### Finding the pressure that gives GaInP2 (R3m) its target maximum zone-centre phonon frequency without LO shift

For GaInP2 (R3m), we are looking for the pressure that gives a maximum zone-centre phonon frequency without LO shift of 368.43 cm⁻¹ within 2.00 cm⁻¹. Each run is a PET-OMat-S+D3(BJ) calculation in UPET. Runs are only possible at 0, 1.5, 3 and 4.5 GPa.

Starting from 0 GPa, we get 353.70 cm⁻¹. A value that is too low from the very end of the range narrows things down to one side. Our next run therefore used 1.5 GPa, and it returned 363.42 cm⁻¹. Since the last step was in the right direction but too short, we pushed on to 3 GPa, which gives 373.05 cm⁻¹. No setting meets the tolerance. The neighbours 1.5 GPa and 3 GPa bracket the target of 368.43 cm⁻¹, with 3 GPa nearer at 373.05 cm⁻¹. Drawing a straight line between their results, we would expect 368.43 cm⁻¹ at about 2.3 GPa.